## Finding a given ionisation energy among films that contain phosphorus

To find which of 11 films that contain phosphorus comes within 0.100 eV of an ionisation energy of 5.413 eV, I ran PBEsol in GPAW for one candidate at a time. For each candidate, the band gap is known from previous calculations:

```
candidate        crystal structure    film  band gap (eV)
SrCd2SbP(11-20)               P3m1   4.5 Å          1.089
ZnSiP2(11-20)                  R3m   7.5 Å          0.514
MgGeP2(110)                  I-42d   8.2 Å          1.008
K4HgP2(11-20)                 R-3m  14.0 Å          0.569
Sr3P4(010)                    Fdd2  12.9 Å          0.914
AlPO4(100)                     I-4  10.1 Å          3.915
BeGeAsP(11-20)                 R3m   3.8 Å          1.113
In2SbP(11-20)                 P3m1   6.6 Å          0.642
AlBP2(11-20)                   R3m   5.3 Å          0.591
AlInSbP(11-20)                 R3m  10.7 Å          0.705
Al3As2P(11-20)                P3m1   4.0 Å          1.962
```

Earlier results for films that contain phosphorus point to a rule that holds for most of them: a larger band gap goes with a higher ionisation energy. The candidates were picked on that basis.

I started with AlBP2(11-20). Its ionisation energy comes out as 4.617 eV.

Too low. I moved to a larger band gap with BeGeAsP(11-20) (1.113 eV), which gives 5.564 eV.

The last two results give a linear estimate of about 1.030 eV for the band gap. Among the remaining candidates, MgGeP2(110) is nearest at 1.008 eV. It gives 5.421 eV.

This crystal is the one being sought, so the search ends after three runs.